# Selecting among crystals that contain barium by bulk modulus

The search looks among 16 crystals that contain barium for one with a bulk modulus of 35 GPa, within 6 GPa. Candidates are calculated one by one with PBEsol in the unnamed code.

Earlier calculations give the volume per atom for every candidate, as listed below.

| candidate | structure | volume per atom (Å³) |
|---|---|---|
| BaNaTi2O6 | P4/mmm | 12.03 |
| BaIn2AuGe | I4mm | 25.16 |
| Ba3HfTi2O9 | P-3m1 | 13.10 |
| Ba2SrCaLi4Bi4 | C2/m | 29.25 |
| Ba2Na3SrP3 | Amm2 | 26.55 |
| Ba2ScSbO6 | P4/mmm | 13.82 |
| BaAl2AuGe | I4mm | 21.80 |
| Ba2Fe2Se2Cl2O | I4/mmm | 21.20 |
| Ba2Sn3O8 | C2/m | 16.08 |
| BaNb2PbO6 | P4/mmm | 13.34 |
| Ba2Cu3O5 | Cmmm | 14.62 |
| BaPd5 | P6/mmm | 18.70 |
| BaSr2Pt3Sb3 | R32 | 27.10 |
| Ba3TiSn2O9 | P-3m1 | 13.49 |
| Ba3Zr2TiO9 | P-3m1 | 13.86 |
| RbKBa6 | P-6m2 | 62.93 |

Earlier results for crystals that contain barium show that those with a larger volume per atom mostly have a lower bulk modulus. This trend guided the choice of candidates.

Ba3TiSn2O9 comes first and gives a bulk modulus of 161 GPa. The result exceeds the target. Ba2SrCaLi4Bi4, whose volume per atom is larger at 29.25 Å³, follows and gives 32 GPa. This crystal satisfies the target, and no further candidates are needed.